## Al4GeC2 (R3m): pressure required for a target density

For Al4GeC2 (R3m), the aim is a density of 3.93 g/cm³, within 0.02 g/cm³, by adjusting the pressure. Each run is calculated with LDA in VASP 6.6.1. No settings other than 0, 4, 8, 12 and 16 GPa were accessible to the calculations.

Starting at 4 GPa, the result is 3.62 g/cm³. Since pressure raises the density and the present value is too low, 12 GPa is the natural next setting. It yields 3.83 g/cm³. By a linear estimate from the last two runs, the target lies at about 15.8 GPa. The nearest setting, 16 GPa, yields 3.93 g/cm³. This is close enough to the target, and three runs suffice.